For ZnSb (Pbca), the pressure is sought at which the lattice parameter c comes to 7.9017 Å within 0.0200 Å. The runs use PBEsol in VASP. Calculations are available only at the following settings: 0, 2, 4, 6 and 8 GPa.

A first run is made at 0 GPa. It gives 8.0581 Å. The result is too high, and because pressure usually shortens the lattice parameters, the next setting is 4 GPa. It yields 7.8890 Å. With this value inside the tolerance, the search is complete after two runs. An interpolation between the runs gives about 3.70 GPa for exactly 7.9017 Å.